Which of 13 crystals that contain sulfur has a density of 2.096 g/cm³, within 0.200 g/cm³? We calculate the density one candidate at a time with PBE in VASP. The mean atomic mass of each candidate is known beforehand and is shown below.

| candidate | structure | mean atomic mass (u) |
|---|---|---|
| Zr3S2 | P-6m2 | 67.6 |
| Zn5CdS6 | P3m1 | 52.6 |
| ScInS3 | Immm | 51.2 |
| Be6S | I4/mmm | 12.3 |
| Sb5S2 | I4/m | 96.1 |
| TeS2F2 | I4/mmm | 45.9 |
| Sb3S2 | Pm-3m | 85.9 |
| MgCd2S3 | R-3m | 57.6 |
| Rb5Na2S | P6/mmm | 63.2 |
| BeS | P4_32_12 | 20.5 |
| KTaS3 | P4/mbm | 63.2 |
| Ta2PtS4 | Cmmm | 97.9 |
| GaSn4S3 | P4/mmm | 80.1 |

Earlier results for crystals that contain sulfur show that those with a higher mean atomic mass mostly have a higher density, which helps choose where to look next.

The first candidate is MgCd2S3, and its density comes out as 4.293 g/cm³. The result is too high, so the next mean atomic mass should be lower. BeS has 20.5 u. It gives 2.017 g/cm³. With that, the crystal we were after is found, after two runs.